We determine the biaxial strain in the (010) plane at which the band gap of ScInCu2O4 (C2/m) reaches 0.900 eV to within 0.010 eV, using PBEsol calculations in GPAW. The calculations employ structures relaxed in advance with r2SCAN. The search is restricted to the discrete settings 0, +1, +2 and +3 %.

A first run is performed at 0 % and gives 1.176 eV. With the extreme setting yielding an excessive value in the first run, the remaining candidates all lie on a single side. The subsequent calculation at +2 % returns 0.992 eV. A linear estimate based on the last two runs places the target near +3.0 %. The closest setting available is +3 %, which yields 0.904 eV. The result agrees with 0.900 eV to within the tolerance, so the search ends here, after three runs in total.